Which of 9 crystals that contain scandium comes to a maximum zone-centre phonon frequency without LO shift of 843 cm⁻¹, give or take 10 cm⁻¹? To find out, SevenNet-0 calculations in SevenNet are run for one candidate at a time. Earlier calculations give the mean nearest-neighbour distance of each candidate, as listed in the table below.

| candidate | structure | mean nearest-neighbour distance (Å) |
|---|---|---|
| ScAl4BN6 | P3m1 | 1.83 |
| YScAlN3 | P3m1 | 2.23 |
| Sc6BN7 | C2/m | 2.07 |
| Sc3Ge2N3O4 | I-4m2 | 1.98 |
| YScAlN3 | Imm2 | 2.16 |
| Mg2Sc3GaO8 | R-3m | 2.04 |
| Mg2ScNbO6 | Pmm2 | 1.93 |
| ScInO3 | R-3c | 2.07 |
| Lu2ScAlO6 | P4/mmm | 2.03 |

Within crystals that contain scandium, previous results suggest that a larger mean nearest-neighbour distance usually comes with a lower maximum zone-centre phonon frequency without LO shift, so the mean nearest-neighbour distance serves as a guide.

The crystal Mg2ScNbO6 comes first, and its maximum zone-centre phonon frequency without LO shift turns out to be 857 cm⁻¹. The value is too high, which points to a larger mean nearest-neighbour distance. The next choice, Sc3Ge2N3O4 at 1.98 Å, yields 948 cm⁻¹. For Sc3Ge2N3O4 the result departed from the target against expectation, showing that the mean nearest-neighbour distance is only part of the picture. The search carries on from here. To bring the result down, a crystal with a larger mean nearest-neighbour distance is needed, and Mg2Sc3GaO8, with a mean nearest-neighbour distance of 2.04 Å, gives 617 cm⁻¹. The last two results, taken on a straight line, point to a mean nearest-neighbour distance of about 2.00 Å, so Lu2ScAlO6 is chosen, whose mean nearest-neighbour distance of 2.03 Å is closest among those left. It gives 843 cm⁻¹. The result lies within the allowed deviation from the target, and this crystal ends the search.